**Finding the biaxial strain in the (10-10) plane that gives Ga3AlN4 (P3m1) a target minimum direct gap**

This brief looks for the biaxial strain in the (10-10) plane at which Ga3AlN4 (P3m1) has a minimum direct gap of 2.342 eV, to within 0.010 eV. The calculations use PBEsol and are run with VASP 6.6.1. For reference, the available settings are -0.5, 0, +0.5 and +1 %, and no others.

The first run, at 0 %, gives 2.301 eV. The first value falls short of the target. A second run at +0.5 % shows the direction of change and gives 2.214 eV.

Reversing direction, the next run is at -0.5 %, with a result of 2.336 eV. The result meets the target within the tolerance, which ends the search after three runs.